The question is which of 15 crystals of space group P6/mmm has an elastic constant C33 of 291.84 GPa, within 10.00 GPa. The elastic constant C33 is calculated with SevenNet-0 in SevenNet, one candidate at a time.

Earlier calculations give the following formation energies for the candidates:

<table>
<tr><th>candidate</th><th>formation energy (eV/atom)</th></tr>
<tr><td>CdFe</td><td>0.37</td></tr>
<tr><td>YPt6B2</td><td>−0.65</td></tr>
<tr><td>SrLaCu10</td><td>−0.13</td></tr>
<tr><td>Zn4CuRu</td><td>−0.09</td></tr>
<tr><td>NbFe6Sn6</td><td>−0.01</td></tr>
<tr><td>SrGdCu10</td><td>−0.13</td></tr>
<tr><td>Pb2Bi</td><td>0.04</td></tr>
<tr><td>ThNi2H2</td><td>−0.42</td></tr>
<tr><td>ThCo2H2</td><td>−0.24</td></tr>
<tr><td>NaAlPt3</td><td>−0.62</td></tr>
<tr><td>LiGa2</td><td>−0.28</td></tr>
<tr><td>TiB2</td><td>−1.10</td></tr>
<tr><td>AlB2</td><td>−0.07</td></tr>
<tr><td>Mn3ZnGe2</td><td>−0.03</td></tr>
<tr><td>NbFe6Si6</td><td>−0.49</td></tr>
</table>

Among crystals of space group P6/mmm, a higher formation energy has mostly gone together with a lower elastic constant C33 in earlier results, and we can use that to pick candidates.

1. First up is SrGdCu10, with an elastic constant C33 of 165.40 GPa.
2. That is too low, so the next candidate should have a lower formation energy: NaAlPt3, with −0.62 eV/atom. It gives 235.35 GPa.
3. The linear estimate through the last two runs is a formation energy near −1.02 eV/atom. The best match left is TiB2, with −1.10 eV/atom, giving 382.33 GPa.
4. Drawing a straight line through the last two points, the target sits near a formation energy of −0.80 eV/atom. The closest remaining crystal is YPt6B2, at −0.65 eV/atom, which gives 291.08 GPa.

So this crystal is the one, found after four runs.